The search covers 17 crystals that contain lanthanum and looks for a Debye temperature of 267 K within 9 K. Each candidate is calculated in turn with MACE-MPA-0 in MACE.

Each candidate's mean nearest-neighbour distance, as obtained in earlier calculations, is given here.

```
candidate           mean nearest-neighbour distance (Å)
LaMg2Mn (P4/mmm)                                 2.9764
LaLuTl2S4 (C2/m)                                 2.8391
La2Br3Cl3 (P-3)                                  2.9814
LaRu2BiO6 (R3)                                   2.1291
La3Rh3SnSb2 (Amm2)                               2.9254
La8Se3S5O4 (P1)                                  2.6156
La3TiO6 (Pm)                                     2.2159
LaNdO3 (P3m1)                                    2.4152
La5AlO9 (R3)                                     2.1727
LaLuScAlO6 (R3)                                  2.0427
LaLu3Y2O9 (Cm)                                   2.2294
Li2LaSn (Heusler)                                3.0322
La5YO9 (R3)                                      2.3829
La2AlRuO6 (Fm-3m)                                2.0693
LaN (rock salt)                                  2.6505
LaMg2TaO6 (C2/m)                                 2.0249
LaScTa2O8 (P2)                                   1.9899
```

For crystals that contain lanthanum, the Debye temperature is mostly lower where the mean nearest-neighbour distance is larger, according to earlier results. The next candidate is chosen on this basis. The search starts with LaScTa2O8, whose Debye temperature comes out as 348 K. Next, with a larger mean nearest-neighbour distance: La5YO9 (2.3829 Å), giving 288 K. The linear estimate from the last two results is a mean nearest-neighbour distance of about 2.5204 Å. The closest candidate left is La8Se3S5O4, at 2.6156 Å, which gives 271 K. This is the crystal being looked for. The search ends after three runs.